## Setting biaxial strain in the (001) plane to reach a chosen strain normal to the plane in TaW6 (I4/mmm)

This brief records a search for the biaxial strain in the (001) plane that brings the strain normal to the plane of TaW6 (I4/mmm) to 0.617 %, to within 0.100 %, using PBE as implemented in SIESTA 5.4.2. The admissible settings are limited to -1.5, -0.75, +0.75 and +1.5 %.

Starting at -1.5 %, the value obtained is 1.264 %. At this stage the result is too high. It is known that a crystal that is stretched in a plane usually gets thinner across it. The search therefore moves to +0.75 %, where the value is -0.579 %. A straight line through the last two runs reaches the target at about -0.71 %. The nearest available setting, -0.75 %, gives 0.605 %. This meets the target within the tolerance. The search concludes after three runs.